This section determines the biaxial strain in the (001) plane for which the volume per atom of ZnS (zinc blende) is 20.21 Å³ within 0.05 Å³. All runs use PET-OMat-S in UPET 0.3.1. Runs are available at -3, -1.5, 0, +1.5 and +3 % and at no intermediate or further settings.

At −1.5 %, the first calculation gives 19.93 Å³. Because stretching a crystal usually gives it more volume, a value that is too low indicates which side to search. The next setting was +1.5 %, and the result was 20.46 Å³.

A linear estimate from the last two results gives about +0.1 %. The closest setting that can be used is 0 %, and it gives 20.21 Å³. This is within the tolerance, so the search ends after three runs.